**Selecting sulfur-doped crystals by their substitution energy**

The aim was to find which of 14 sulfur-doped crystals has a substitution energy of 3.02 eV, within 0.20 eV. Candidates were calculated one after another using PBE in VASP. For each candidate, the distance to the site's neighbours has been calculated previously. The values are collected below.

```json
[
  {"candidate": "Li6ClF5", "crystal structure": "P2/m", "defect": "S-doped, cell of 24 atoms", "mean distance to neighbours (Å)": 2.4526},
  {"candidate": "YScGaN3", "crystal structure": "P3m1", "defect": "S-doped, −3% biaxial strain in the (0001) plane, cell of 24 atoms", "mean distance to neighbours (Å)": 2.4440},
  {"candidate": "MgF2", "crystal structure": "P4_2/mnm", "defect": "S-doped, +1.5% biaxial strain in the (001) plane, cell of 24 atoms", "mean distance to neighbours (Å)": 2.3310},
  {"candidate": "Ga3SbP2", "crystal structure": "P3m1", "defect": "S-doped, cell of 36 atoms", "mean distance to neighbours (Å)": 2.5468},
  {"candidate": "Sc3InN4", "crystal structure": "Fmmm", "defect": "S-doped, cell of 32 atoms", "mean distance to neighbours (Å)": 2.4757},
  {"candidate": "Si2GeC", "crystal structure": "P3m1", "defect": "S-doped, cell of 36 atoms", "mean distance to neighbours (Å)": 2.5011},
  {"candidate": "AgCl", "crystal structure": "rock salt", "defect": "S-doped, cell of 32 atoms", "mean distance to neighbours (Å)": 2.5481},
  {"candidate": "Sn3N4", "crystal structure": "P6_3/m", "defect": "S-doped, cell of 28 atoms", "mean distance to neighbours (Å)": 2.5632},
  {"candidate": "Ge3N4", "crystal structure": "P6_3/m", "defect": "S-doped, cell of 28 atoms", "mean distance to neighbours (Å)": 2.3167},
  {"candidate": "Ta2AlMoN2", "crystal structure": "P4mm", "defect": "S-doped, cell of 24 atoms", "mean distance to neighbours (Å)": 2.4382},
  {"candidate": "Sc2InN3", "crystal structure": "P-3m1", "defect": "S-doped, cell of 24 atoms", "mean distance to neighbours (Å)": 2.4830},
  {"candidate": "BaPtP", "crystal structure": "P2_13", "defect": "S-doped, cell of 24 atoms", "mean distance to neighbours (Å)": 2.5341},
  {"candidate": "PdTeSe", "crystal structure": "P3m1", "defect": "S-doped, cell of 27 atoms", "mean distance to neighbours (Å)": 2.5007},
  {"candidate": "Hf3TiN4", "crystal structure": "R-3m", "defect": "S-doped, cell of 32 atoms", "mean distance to neighbours (Å)": 2.4547}
]
```

The search is guided by a trend seen in earlier results for sulfur-doped crystals. In these, a larger distance to the site's neighbours is mostly accompanied by a lower substitution energy. S-doped Sn3N4 was calculated first and gave a substitution energy of −0.23 eV. Since the value was below the target, we chose a crystal with a smaller distance to the site's neighbours. The choice was S-doped Li6ClF5, at 2.4526 Å, which gave 5.55 eV. From the last two results, a linear estimate puts the target at a distance to the site's neighbours of roughly 2.5010 Å. Among those left, S-doped Si2GeC is nearest with 2.5011 Å. It yielded −0.50 eV. A linear estimate based on the last two results points to a distance to the site's neighbours of about 2.4729 Å. The next candidate was therefore S-doped Sc3InN4, at 2.4757 Å, which gave 1.23 eV. A linear estimate from the last two results places the target near a distance to the site's neighbours of 2.4494 Å. The closest remaining candidate is S-doped Hf3TiN4 (2.4547 Å), which gave 3.07 eV. It is therefore the crystal that was looked for. The search required five runs.